We look for the biaxial strain in the (001) plane that brings the volume per atom of Rb2HgF4 (I4/mmm) to 20.79 Å³, within 0.03 Å³, using PW91 calculations in SIESTA 5.4.2. Only the settings -2.25, -1.5, -0.75 and 0 % are available for calculation.

At 0 %, the calculation returns 21.35 Å³. The value so far is too high. Since stretching a crystal usually gives it more volume, the next run moves to -0.75 %, which gives 21.17 Å³.

A linear estimate from the last two results points to about -2.33 %. We run the closest setting, -2.25 %, and get 20.78 Å³. That meets the target of 20.79 Å³ within the tolerance, so no further runs are needed.

The table that follows brings the runs together in the order in which we performed them.

| strain (%) | volume per atom (Å³) |
|---|---|
| 0 | 21.35 |
| -0.75 | 21.17 |
| -2.25 | 20.78 |